The question here is the biaxial strain in the (001) plane at which ZrSi3O8 (P-4m2) attains a mean nearest-neighbour distance of 1.638 Å, within 0.001 Å, and it is answered by calculations with PBEsol in VASP. Runs could be performed at -3, -1.5, 0, +1.5 and +3 % and at no other settings.

To begin with, a run at 0 % gives 1.645 Å. Here the value was too high, and stretching a crystal usually moves its atoms apart. The next setting chosen on that basis was -3 %, giving 1.638 Å. The result falls within the tolerance, which concluded the search.